Among 13 crystals that contain lithium, the one with a shear modulus of 19.81 GPa, within 2.00 GPa, was sought by calculating one candidate after another with PBE in VASP. The following table gathers the volume per atom of the candidates, taken from earlier calculations.

```
candidate           volume per atom (Å³)
Li3AlGa2O6 (P31m)                  10.89
LiHgO (P4/mmm)                     13.91
LiPdClO6 (P312)                    10.82
LiMg2Hg (Heusler)                  19.50
Na2LiRh3O6 (C2/m)                  10.73
Li4BrCl3 (Cmmm)                    18.01
Li3Al2GaO6 (P31m)                  10.58
LiCl (wurtzite)                    21.04
NaLi4Ag3S4 (P-43m)                 18.46
SrLi3GaTe4 (P-43m)                 32.10
Li3LaAsP (P3m1)                    18.53
BaLi4N2 (I4_1/amd)                 15.15
LiPt (CsCl type)                   12.84
```

Among crystals that contain lithium, a larger volume per atom has mostly gone along with a lower shear modulus in earlier results, which served as a guide in this search.

Starting with SrLi3GaTe4, the calculation yields 9.25 GPa. The value is too low, which points to a crystal with a smaller volume per atom, and LiCl, whose volume per atom is 21.04 Å³, yields 9.02 GPa. Against the expected trend, the result for LiCl lies further from the target, a sign that more than the volume per atom matters. The search proceeds. Since the result lies below the target, the next candidate has a smaller volume per atom. It is Li4BrCl3, at 18.01 Å³, and it gives 18.91 GPa. That matches 19.81 GPa within the tolerance, so this crystal is the one being looked for.